Which of 9 crystals that contain selenium has a minimum direct gap of 1.203 eV, within 0.060 eV? To answer this, PW91 calculations in GPAW were run for one candidate at a time. The geometries came from an earlier relaxation with PBEsol.

The mean atomic mass of each candidate was already known and is listed below.

```
candidate           mean atomic mass (u)
Hg3PbTe2Se2 (Cm)                     153
Sr2TeSeO6 (Pm)                        48
Zn4SeS3 (P-43m)                       55
YAlSe3 (Imma)                         71
Sn4SeS7 (R3m)                         65
Mg3Zn5SeS7 (P3m1)                     44
Ga2Tl2Te3Se (Fmm2)                   126
GaCuSe2 (I-42d)                       73
Mg2HgTe2Se (P3m1)                     97
```

For crystals that contain selenium, earlier results indicated that the minimum direct gap was mostly smaller when the mean atomic mass was higher. Candidates were picked on that basis. The search began with Zn4SeS3, which gave 1.886 eV. Above target, so the search moved to a higher mean atomic mass: GaCuSe2 (73 u) gave 0.151 eV. Linear estimate of the mean atomic mass at the target: about 62 u. Nearest remaining candidate: Sn4SeS7 (65 u). Result: 0.917 eV. The search ended without a match. Based on the results so far and the rule that guided the search, the wanted crystal was expected to have a mean atomic mass between 55 u and 65 u, but no untried candidate fell in that range. The closest result was that of Sn4SeS7, at 0.917 eV.